# How the biaxial strain in its plane sets the ionisation energy of MnCdCl4 (single layer)

Our aim is an ionisation energy of 6.286 eV for MnCdCl4 (single layer), within 0.008 eV, by choosing the biaxial strain in its plane. We find the right setting through PBEsol calculations done with Quantum ESPRESSO. We are restricted here to a fixed set of settings, namely 0, +1.2, +2.4 and +3.6 %.

The first run, at +2.4 %, gives 6.349 eV.

That lies above the target. To see which direction helps, we add a run at +3.6 %, and obtain 6.389 eV.

If we draw a straight line through the last two results, it meets the target near +0.5 %. We therefore run at 0 %, the closest available setting, and obtain 6.270 eV.

The runs at 0 % and +2.4 % lie on either side of the target, so we try +1.2 % in between and obtain 6.309 eV.

Between 0 % and +1.2 % there is no further setting to try, and the target of 6.286 eV sits between their results without either one being close enough. We therefore report 0 %, whose result of 6.270 eV is the closer one. If the value changed linearly between the two, the target would be reached at about +0.5 %.